We search 8 crystals of space group P3m1 for a transverse speed of sound of 1.39 km/s, within 0.05 km/s. Candidates are calculated one by one with WC in SIESTA.

The volume per atom of every candidate is known from earlier calculations. The table lists them.

| candidate | volume per atom (Å³) |
|---|---|
| MgHgTe2 | 34.8 |
| CuAsS2 | 18.1 |
| In2AsP | 27.1 |
| GaAlSb2 | 29.4 |
| Ga2AsP | 21.8 |
| MgZnS2 | 21.4 |
| B2SbAs | 16.1 |
| AlGaBi2 | 32.5 |

Earlier results for crystals of space group P3m1 link the two properties: a larger volume per atom usually means a lower transverse speed of sound. We use this to choose. The first candidate is Ga2AsP. Its transverse speed of sound comes out as 3.15 km/s. The value is too high. Next comes MgHgTe2, whose volume per atom is larger, at 34.8 Å³. It gives 1.39 km/s. This is the crystal we looked for.